Determination of the strain along [0001] under uniaxial stress at which Zn2TeSe (P3m1) attains a target mean nearest-neighbour distance

The question addressed was at which strain along [0001] under uniaxial stress the mean nearest-neighbour distance of Zn2TeSe (P3m1) attains 2.548 Å, within 0.001 Å. It was answered by SevenNet-l3i5 calculations performed with SevenNet 0.13.0. No runs can be carried out except at 0, +1, +2 and +3 %.

At 0 %, a value of 2.543 Å was obtained in the first run.
A value that is too low has been obtained up to this point. Since stretching a crystal usually moves its atoms apart, the setting +1 % is selected next, and the result is 2.549 Å.
The tolerance is met, and the search is concluded with two runs in total.